For VPtSe2S2 (P-3m1), we search for the biaxial strain in the (0001) plane that gives a maximum atomic spin moment of 1.244 μB within 0.006 μB. The runs use PBE+D3(BJ) in VASP 6.6.1. Calculations are available only at -1.6, -0.8, 0, +0.8 and +1.6 %.

A first run at 0 % yields 1.276 μB.

The result is too high. To find the direction, we run at +1.6 % and obtain 1.349 μB.

A straight line through the last two points meets the target near -0.70 %. We take -0.8 %, the nearest setting, which gives 1.248 μB.

This is within the tolerance of the target, so the search stops.